The question is which of 10 crystals of two elements has a Debye temperature of 283.1 K, within 7.0 K. I calculated the Debye temperature with SevenNet-l3i5 in SevenNet 0.13.0, one candidate at a time. Known mean atomic mass for all candidates:

```
candidate           mean atomic mass (u)
Si11Pb (P3m1)                      43.01
Co5Ir (C2/m)                       81.15
Si11Ge (P3m1)                      31.80
Ni3Sn (Cu3Au type)                 73.70
Fe7Cu (Fm-3m)                      56.81
Fe4Ni3 (I4mm)                      57.07
Co3Ni (Imm2)                       58.87
GdY5 (Amm2)                       100.30
NbMo (CsCl type)                   94.43
Hf3As2 (C2/m)                     137.06
```

Earlier results for crystals of two elements show that a higher mean atomic mass mostly goes with a lower Debye temperature, so that's a useful guide for picking the next candidate.

Starting with Fe7Cu, the calculated Debye temperature is 301.4 K. Too high. Moving to a higher mean atomic mass, the next candidate is Fe4Ni3 (57.07 u), which gives 438.3 K. Fe4Ni3 went in the opposite direction to what the mean atomic mass suggested, so the mean atomic mass is only a rough guide. Since the result is above the target, I picked a crystal with a higher mean atomic mass, NbMo with 94.43 u, and got 278.8 K. This one meets the target of 283.1 K, so the search ends here after three runs.